This search goes through 10 crystals that contain indium looking for a volume per atom of 23.195 Å³ (tolerance 0.400 Å³). Each candidate is calculated on its own, using r2SCAN+SOC in the unnamed code.

The candidates with their known mean atomic mass:

\begin{tabular}{lrr}
\hline
candidate & structure & mean atomic mass (u) \\
\hline
AgInTe2 & I-42d & 119.47 \\
Ta3In & P4/mmm & 164.42 \\
InCu2BSe4 & I-4 & 71.08 \\
GaInSbAs & R3m & 95.31 \\
InHg & R-3m & 157.70 \\
InGeB & P6\_3/mmc & 66.09 \\
NaIn & Fd-3m & 68.91 \\
Ti3In & P4/mmm & 64.61 \\
InAs & rock salt & 94.87 \\
InCuO2 & R-3m & 52.59 \\
\hline
\end{tabular}

Among crystals that contain indium, a higher mean atomic mass mostly goes with a larger volume per atom in earlier results. We use that to guide the choice. Run 1 is AgInTe2, and the volume per atom comes out as 34.115 Å³. The last result is above the target, so the search moves to a lower mean atomic mass. InCuO2, with 52.59 u, gives 13.668 Å³. Linear estimate: a mean atomic mass of about 83.75 u. The nearest remaining candidate is InAs at 94.87 u, which gives 22.921 Å³. This one fits 23.195 Å³ within the tolerance, so the search ends here after three runs.